Runs in the unnamed plane-wave code with r2SCAN+D3(BJ) are used to find the biaxial strain in the (0001) plane at which the band gap of Zr2Hf3Se7S3 (P3m1) comes to 0.33 eV, to within 0.02 eV. Calculations are limited to -1.5, -0.75, 0, +0.75 and +1.5 %.

First run at 0 %: the result is 0.55 eV. Too high. The direction is not yet known, so a second run is made at +1.5 %. It gives 0.76 eV. A straight line through the two latest points meets the target at roughly -1.57 %. Next is -1.5 %, the nearest available, giving 0.33 eV. This is close enough, and the search ends.

Each run is listed below in the order it was done.

| strain (%) | band gap (eV) |
|---|---|
| 0 | 0.55 |
| 1.5 | 0.76 |
| -1.5 | 0.33 |